In this exercise we ask at which biaxial strain in the (0001) plane the mean nearest-neighbour distance of TaCo3 (R-3m) reaches 2.4563 Å, within 0.0020 Å. We answer the question with PBEsol calculations in VASP 6.6.1. For this task, the runs have been set up at -1.2, 0, +1.2 and +2.4 % and at no other settings.

At -1.2 %, where we start, the calculation gives 2.4418 Å. Since the value is too low and stretching a crystal usually moves its atoms apart, there is no need to test settings on the other side. The next run, at 0 %, produces 2.4570 Å. The result is within the accepted tolerance, so we can stop.